To find a crystal among 10 crystals of space group P3m1 that contain phosphorus with a shear modulus of 19.64 GPa (within 3.00 GPa), candidates were calculated one after another at the PET-OMAD-S level using UPET 0.3.1. The following table collects the mean nearest-neighbour distances of the candidates, which are known from earlier calculations.

```
candidate   mean nearest-neighbour distance (Å)
Al6PN5                                   1.9292
Mg2ZnAsP                                 2.5600
AlIn5Sb4P2                               2.6481
HfMoPC                                   2.3046
AlIn2P3                                  2.4507
Ga6SbAs2P3                               2.4012
Ga3SbAsP                                 2.4327
In6PN5                                   2.1886
InBP2                                    2.1214
In8Sb4AsP3                               2.6325
```

In earlier results for crystals of space group P3m1 that contain phosphorus, crystals with a larger mean nearest-neighbour distance mostly had a lower shear modulus, which guides the selection here. A first calculation for InBP2 gives 45.04 GPa. As the result is too high, HfMoPC was taken next because of its larger mean nearest-neighbour distance, 2.3046 Å, and it gives 119.87 GPa. This result for HfMoPC goes against the rule of thumb, moving away from the target, and so the mean nearest-neighbour distance cannot be all that matters. With the result above the target, we turned to In8Sb4AsP3, whose mean nearest-neighbour distance of 2.6325 Å is larger, and found 21.27 GPa. As this value agrees with 19.64 GPa within the tolerance, this is the crystal sought, and the search ends here.